This search determines the share of Ga replaced by Al that brings the mean nearest-neighbour distance of Ga2InSe2S (single layer) to 2.418 Å, within 0.001 Å. Calculations use r2SCAN and are performed in GPAW. Runs are available only at the following settings: 0, 25, 50, 75 and 100 %.

At 75 %, the calculated value is 2.421 Å.

Result too high. To establish the direction, the next run is at 50 %: 2.426 Å.

Assuming a linear dependence between the last two runs gives 90 %. The closest setting available, 100 %, yields 2.418 Å.

The search is terminated: the tolerance is satisfied after three runs.